Calculations with PBEsol in VASP 6.6.1 are used to answer one question: at which biaxial strain in the (001) plane does WSiGe (I4mm) reach a density of 10.86 g/cm³, within 0.02 g/cm³? The available settings are limited to -0.75, 0, +0.75 and +1.5 %. Other settings cannot be computed.

Our first run is at 0 %. It yields 11.13 g/cm³. Here the result is too high. Since stretching a crystal usually lowers its density, we can tell where to look rather than guess. The next run uses +1.5 %, and it yields 10.87 g/cm³. This is within the tolerance of the target, so the search ends after two runs.